### Finding the biaxial strain in the (001) plane at which MnFeNi2 (P4/mmm) reaches a given maximum atomic spin moment

Question: which biaxial strain in the (001) plane gives MnFeNi2 (P4/mmm) a maximum atomic spin moment of 2.59 μB, to within 0.01 μB? Runs with GPAW 26.7.0 at the PBEsol level settle it. The calculations are limited to -3, -2, -1 and 0 %.

The first run, at 0 %, gives 2.69 μB. With the first run at an extreme setting and its value too high, the search can only continue to one side. −2 % gives 2.59 μB. The target, 2.59 μB, is met within tolerance, and the search ends.